The aim of this search is the biaxial strain in the (0001) plane that brings the in-plane stress of LaCo5 (P6/mmm) to −1.812 GPa within 0.400 GPa. All runs use PBEsol in Quantum ESPRESSO. For this question I am limited to the settings -2, -1, +1 and +2 %, and I cannot place runs between them.

At +1 % I get 1.696 GPa. The value so far was too high. Since more stretching needs more tensile stress, I moved to −1 %, on the side this points to, and obtained −1.973 GPa. This result lies within the tolerance, and I ended the search at this point.